The aim is to find the biaxial strain in the (001) plane at which the mean nearest-neighbour distance of Ga3As2N (I-4m2) reaches 2.228 Å, within 0.001 Å. Calculations with LDA in SIESTA 5.4.2 are used to answer this. Runs can be performed at -0.8, 0, +0.8 and +1.6 %, and at no settings in between.

Starting from +0.8 %, the first result is 2.242 Å. At this point the result is too high. It is known that stretching a crystal usually moves its atoms apart. This points the search toward −0.8 %, where the value is 2.228 Å. The value is close enough to the target, and the search ends after two runs.